**On the thickness of a film with (11-20) faces required for a given electron affinity of B2PN (P3m1)**

At what thickness of a film with (11-20) faces does the electron affinity of B2PN (P3m1) reach 5.04 eV, to within 0.07 eV? This question is addressed here by calculations with revPBE in SIESTA 5.4.2. Prior to these calculations, all structures were relaxed with PBEsol. The set of settings at which calculations were possible is limited to 4.3, 5.8, 7.2 and 8.6 Å.

The starting point is 5.8 Å, for which the calculation returns 4.20 eV.

Being too low, the first value calls for a second run, since the appropriate direction cannot be inferred from one result. At 4.3 Å, the value is 5.02 eV.

With this result inside the tolerance, the search is complete after two runs.